Out of 11 crystals of space group Pm, which one has a shear modulus of 21.2 GPa (within 1.0 GPa)? To find out, we calculated the shear modulus for the candidates one after the other, using SevenNet-0 in SevenNet. Earlier calculations give us the formation energy of each candidate, listed in the following table.

| candidate | formation energy (eV/atom) |
|---|---|
| Ni6Pt2Si7Ge | -0.52 |
| ZrTi2NiSi4 | -0.67 |
| Co2NiPtSi4 | -0.60 |
| CaZnCd2O4 | -1.58 |
| ZrHfGe2O8 | -2.47 |
| Pt4Si3Ge3 | -0.48 |
| Ga8Sb3As2P3 | -0.26 |
| ZrHfTa2O8 | -2.95 |
| HfSi2GeO8 | -2.53 |
| Al2GaInO6 | -2.30 |
| TiNb2Al5Co4 | -0.39 |

To pick candidates, we used a trend from earlier results for crystals of space group Pm. There, a higher formation energy mostly comes with a lower shear modulus.

For Co2NiPtSi4, our first candidate, we get a shear modulus of 54.6 GPa. The value is above the target, so we picked Ga8Sb3As2P3, which has a higher formation energy (-0.26 eV/atom). Its result is 21.0 GPa. So the answer is Ga8Sb3As2P3, with a value of 21.0 GPa. Getting there took two runs.